Here is how I searched 12 crystals of four elements for a minimum direct gap of 2.55 eV, to within 0.10 eV. Each candidate was calculated separately with LDA in GPAW. Before these calculations I had relaxed the crystal structures with r2SCAN. For guidance I used the known mean atomic mass of each candidate, given in this table.

```
candidate,structure,mean atomic mass (u)
Cs2AgBiCl6,Fm-3m,80
ZnCd5SeS5,Cm,72
AlGa2B3N6,Cm,24
HfSiGe4N8,R3m,44
Pb4TeSe2S,C2/m,143
Zn2BeHg3S6,Cm,78
LaYAl2O6,Imm2,38
Cs4CdPb3Br12,Im-3m,111
ScAl2InN4,P2/m,34
BaGeH2O4,I-42d,34
MgZn2CdS4,Cm,49
Al6SbAs4P,P3m1,51
```

For crystals of four elements, previous results suggest that a higher mean atomic mass tends to mean a smaller minimum direct gap, and I picked candidates accordingly.

I began with Pb4TeSe2S and found a minimum direct gap of 0.37 eV. That was too low. I tried Cs2AgBiCl6 next, with a mean atomic mass of 80 u, which is lower, and found 2.60 eV. So this is the crystal I was looking for, and I stopped after two runs.